You want to know which of 8 crystals that contain iodine comes to a band gap of 3.9 eV, give or take 0.1 eV. I work through them one at a time with LDA in CP2K.

Here is the volume per atom for each candidate, as known from earlier calculations.

```
candidate,structure,volume per atom (Å³)
AgBiPI,R3m,25.381
Ca2IBr3,P-6m2,39.265
Zn2SbI,P3m1,29.602
ZrIN,Pmmn,23.230
MgZnPI,Pmm2,26.826
CsI,CsCl type,43.369
CdPbI4,R-3m,36.524
Y2GeI2,C2/m,30.313
```

The choice follows a trend from earlier results for crystals that contain iodine: a larger volume per atom mostly comes with a larger band gap.

I start with Zn2SbI, which gives 0.0 eV. The result falls short, so a crystal with a larger volume per atom comes next. For CsI (43.369 Å³) I get 3.9 eV. That is within the tolerance, so this is the crystal the search was for.